Among 14 crystals that contain carbon, the aim was to find one with a density of 10.95 g/cm³, within 0.40 g/cm³. Each candidate was calculated separately with PBEsol in Quantum ESPRESSO. The mean atomic mass of each candidate was already known and is listed in the following table.

```
candidate            mean atomic mass (u)
Nb4CN3 (Pmmm)                        53.2
TiTaSi2C4 (P3m1)                     41.6
TaNb3C4 (Pmmm)                       63.5
Ta6NbC7 (R-3m)                       90.2
NbSiC2 (P6_3mc)                      36.3
SiSn2C (Cm)                          69.4
SiC2N4 (Pm)                          15.4
VMoSiC (P3m1)                        46.7
NbMoSiC (Pmm2)                       57.2
HfC (P6_3/mmc)                       95.3
TaWMoC3 (R3)                         82.8
Cu2C (antifluorite)                  46.4
ZrSiSnC (Pmn2_1)                     62.5
K2CaC2O6 (R-3m)                      21.7
```

For crystals that contain carbon, earlier results had shown that a higher mean atomic mass mostly went with a higher density. The next candidate was chosen with this in mind.

The search began with Nb4CN3. Its density came out as 8.31 g/cm³. Since the result was below the target, I moved to a higher mean atomic mass and took SiSn2C (69.4 u). This gave 5.65 g/cm³. Contrary to the rule of thumb, the result for SiSn2C was further from the target. So the mean atomic mass was not all that counted, and I carried on with the search. To bring the value up, a candidate with a higher mean atomic mass was needed. The choice was HfC, at 95.3 u, and its result was 10.89 g/cm³. Since this was close enough to 10.95 g/cm³, this crystal was the one looked for and the search ended after three runs.